**Locating a chosen defect formation energy among magnesium vacancies**

Which of 11 magnesium vacancies has a defect formation energy of 1.36 eV, within 0.30 eV? To find out, the defect formation energy is calculated with SevenNet-l3i5 in SevenNet for one candidate at a time. The table that follows lists the outward shift of the neighbours of each candidate, taken from earlier calculations.

```json
[
  {"candidate": "MgScGaO4", "crystal structure": "Imma", "defect": "Mg vacancy, cell of 27 atoms", "mean outward shift of neighbours (Å)": 0.157},
  {"candidate": "Mg2ZnO3", "crystal structure": "Immm", "defect": "Mg vacancy, cell of 29 atoms", "mean outward shift of neighbours (Å)": 0.154},
  {"candidate": "MgGaInO4", "crystal structure": "R3m", "defect": "Mg vacancy, cell of 27 atoms", "mean outward shift of neighbours (Å)": 0.147},
  {"candidate": "Mg3CdF8", "crystal structure": "Cmmm", "defect": "Mg vacancy (site 1 of 2), cell of 23 atoms", "mean outward shift of neighbours (Å)": 0.197},
  {"candidate": "LuMg6Sc", "crystal structure": "P-6m2", "defect": "Mg vacancy (site 1 of 2), cell of 23 atoms", "mean outward shift of neighbours (Å)": -0.011},
  {"candidate": "MgAlGaO4", "crystal structure": "Imma", "defect": "Mg vacancy, cell of 27 atoms", "mean outward shift of neighbours (Å)": 0.101},
  {"candidate": "MgPb3Se4", "crystal structure": "R-3m", "defect": "Mg vacancy, cell of 31 atoms", "mean outward shift of neighbours (Å)": 0.117},
  {"candidate": "MgTe", "crystal structure": "wurtzite", "defect": "Mg vacancy, cell of 35 atoms", "mean outward shift of neighbours (Å)": -0.232},
  {"candidate": "MgSnSb2", "crystal structure": "R3m", "defect": "Mg vacancy, cell of 27 atoms", "mean outward shift of neighbours (Å)": -0.420},
  {"candidate": "MgZnCdO3", "crystal structure": "P-3m1", "defect": "Mg vacancy, cell of 47 atoms", "mean outward shift of neighbours (Å)": 0.141},
  {"candidate": "MgScB4", "crystal structure": "Pmmm", "defect": "Mg vacancy, cell of 23 atoms", "mean outward shift of neighbours (Å)": 0.018}
]
```

In the search that follows, one guide is the trend seen earlier for magnesium vacancies: where the outward shift of the neighbours is larger, the defect formation energy is mostly higher as well.

1. A first calculation, for the Mg vacancy in MgScB4, yields a defect formation energy of 2.34 eV.
2. This is too high, so a crystal with a smaller outward shift of the neighbours comes next: the Mg vacancy in LuMg6Sc, with −0.011 Å. It gives 1.15 eV.

That matches the target of 1.36 eV within the tolerance, so this is the crystal that was looked for.